Calculations with r2SCAN in the unnamed code are used to find, among 9 crystals of four elements, one whose formation energy equals −2.72 eV/atom within 0.09 eV/atom. One candidate is calculated at a time.

For reference, the volumes per atom of the candidates, taken from earlier calculations, are as follows.

| candidate | volume per atom (Å³) |
|---|---|
| Li2TaPO6 (R-3) | 8.868 |
| SiBPN4 (R3) | 11.717 |
| AlGaIn2S6 (P-6m2) | 20.903 |
| GaCuSiSe4 (I-4) | 23.266 |
| ZrHfSn2O6 (R3m) | 14.531 |
| ScAlGa2O6 (P1) | 10.782 |
| BaSrHf2O6 (Cmmm) | 14.220 |
| MgZn6CdO8 (Cm) | 12.302 |
| CaZrAg2Pb2 (P-62m) | 23.804 |

Earlier results for crystals of four elements show that those with a larger volume per atom mostly have a higher formation energy. This guides the choice of the next candidate.

The first candidate is BaSrHf2O6, with a formation energy of −3.63 eV/atom. Since the result is below target, AlGaIn2S6 is chosen for its larger volume per atom of 20.903 Å³. It gives −0.81 eV/atom. To bring the result down, a crystal with a smaller volume per atom is chosen, namely ZrHfSn2O6 at 14.531 Å³, and it yields −2.68 eV/atom. As the result falls within the tolerance, this crystal is the one the search was for.